### A crystal with a given longitudinal speed of sound among crystals that contain cadmium

Which of 9 crystals that contain cadmium has a longitudinal speed of sound of 3.20 km/s, within 0.07 km/s? The longitudinal speed of sound is calculated with Stillinger-Weber in LAMMPS 22 Jul 2025, one candidate at a time. Mean nearest-neighbour distance for each candidate, from earlier calculations:

| candidate | mean nearest-neighbour distance (Å) |
|---|---|
| Zn2Cd2SeS3 (R3m) | 2.42 |
| ZnCd5Se3S3 (P3m1) | 2.51 |
| Cd2HgTe3 (P3m1) | 2.80 |
| ZnCd5SeS5 (P3m1) | 2.50 |
| Cd5TeSe3S (Pm) | 2.61 |
| CdHgTeSe (R3m) | 2.67 |
| ZnCd2Hg3Te3S3 (Cm) | 2.54 |
| Zn5Cd2S7 (R3m) | 2.36 |
| Cd8Te6SeS (F-43m) | 2.68 |

The choice is guided by earlier results for crystals that contain cadmium: a larger mean nearest-neighbour distance mostly means a lower longitudinal speed of sound. For Cd5TeSe3S, tried first, the longitudinal speed of sound comes out at 4.03 km/s. Above the target, so a larger mean nearest-neighbour distance is needed: Cd8Te6SeS, at 2.68 Å, gives 3.63 km/s. A linear estimate places the target near a mean nearest-neighbour distance of 2.76 Å. Of the remaining candidates, Cd2HgTe3 (2.80 Å) is closest and yields 3.17 km/s. This is the crystal sought. The search took three runs.